Task: among 12 crystals of three elements, find one with a minimum direct gap of 2.9 eV, within 0.1 eV. The minimum direct gap is calculated one candidate at a time with revPBE in GPAW. Earlier calculations give the mean nearest-neighbour distance of each candidate:

| candidate | mean nearest-neighbour distance (Å) |
|---|---|
| LiInTe2 (P-4m2) | 2.82 |
| Cd2TeSe (P3m1) | 2.75 |
| Ga3As2P (P6_3mc) | 2.46 |
| GeSnO4 (Cmmm) | 1.96 |
| Ga8As3P5 (Pm) | 2.43 |
| ZrNiSn (half-Heusler) | 2.67 |
| Al2GaN3 (I-4m2) | 1.93 |
| BaZrO3 (cubic perovskite) | 2.30 |
| LiBeAs (P6_3/mmc) | 2.44 |
| Al2AsP (P-4m2) | 2.43 |
| LiTaO3 (C2/c) | 1.99 |
| MgZnO2 (R-3m) | 2.15 |

Among crystals of three elements, those with a larger mean nearest-neighbour distance mostly have a smaller minimum direct gap, according to earlier results. The choice follows that.

1. A first run on GeSnO4 returns a minimum direct gap of 0.6 eV.
2. Below target, so Al2GaN3 is chosen for its smaller mean nearest-neighbour distance of 1.93 Å. It yields 2.8 eV.

That matches 2.9 eV within the tolerance, so this is the crystal.